## Setting the mean nearest-neighbour distance of GaIn3N4 (Pm) by adjusting the share of In replaced by Al

We look for the share of In replaced by Al that brings the mean nearest-neighbour distance of GaIn3N4 (Pm) to 1.913 Å, allowing a deviation of 0.008 Å. Each run uses PBE in VASP. We are restricted to runs at 0, 33.3, 66.7 and 100 %.

At 33.3 %, the first calculation gives 1.982 Å. The value is above the target. With only one run, the direction is not yet known, so we try 66.7 % as well and obtain 1.937 Å. A linear estimate based on the last two runs gives about 85 %. Running at the nearest setting, 100 %, yields 1.908 Å. No more runs are needed, since this result is within the tolerance of the target.